### A search over pressure for a target volume per atom of TiSe2 (CdI2 type)

At which pressure does TiSe2 (CdI2 type) have a volume per atom of 19.320 Å³, within 0.040 Å³? We answer this question with LDA calculations in CP2K. The calculations are possible at 0, 0.5, 1, 1.5 and 2 GPa and at no other setting.

The first run, at 0 GPa, gives 20.098 Å³. The current value is too high, and pressure lowers the volume per atom. The next setting is therefore 0.5 GPa. It returns 19.878 Å³.

We fit a straight line to the last two runs and find the target at roughly 1.77 GPa. Running at 2 GPa, the nearest available setting, gives 19.329 Å³. We reach the target at 2 GPa, with a result of 19.329 Å³, after three runs.

Here are all the runs described above, listed from first to last:

| pressure (GPa) | volume per atom (Å³) |
|---|---|
| 0 | 20.098 |
| 0.5 | 19.878 |
| 2 | 19.329 |